Goal: find, among 11 sheets that contain molybdenum, a crystal with an ionisation energy of 4.87 eV, within 0.05 eV. We run rVV10 in the unnamed code on one candidate at a time.

For each candidate, the mean nearest-neighbour distance is already known from earlier calculations, as shown in the table.

```
candidate,form,mean nearest-neighbour distance (Å)
MoTe4Br,2 layers,2.811
MoTe2,single layer,2.763
MoSeS,4 layers,2.477
MoS2,single layer,2.435
CoMoTeO6,single layer,1.874
WMoTe2S2,single layer,2.543
WMoO6,2 layers,1.791
VMoO5,single layer,1.729
WMoTe4,4 layers,2.765
Mo5Te2Se8,2 layers,2.590
MoTeSe,single layer,2.640
```

Looking at earlier results for sheets that contain molybdenum, we see that a larger mean nearest-neighbour distance usually comes with a lower ionisation energy. That tells us where to look. Starting with WMoTe2S2, the result is 5.17 eV. Since the result is above the target, we pick MoTeSe with its larger mean nearest-neighbour distance of 2.640 Å. That gives 5.13 eV. The value being too high, the search turns to WMoTe4, which has a larger mean nearest-neighbour distance (2.765 Å). Its calculated value is 4.84 eV. That's on target: WMoTe4 gives 4.84 eV, and it took three runs in total.